Finding the pressure that gives Nb (bcc) the right Drude plasma energy

This search looks for the pressure that brings the Drude plasma energy of Nb (bcc) to 9.490 eV, to within 0.040 eV, using PBE in Quantum ESPRESSO. Because runs can only be performed at 0, 4, 8 and 16 GPa, the question comes down to choosing among these settings.

Starting at 0 GPa, the calculation returns 9.081 eV.

The search began at the edge of the range, where the result turned out too low. That narrowed the options to settings on one side only, and the following run, with 8 GPa, gives 9.482 eV.

The result sits close enough to the target to count as a hit, and the search finishes after two runs.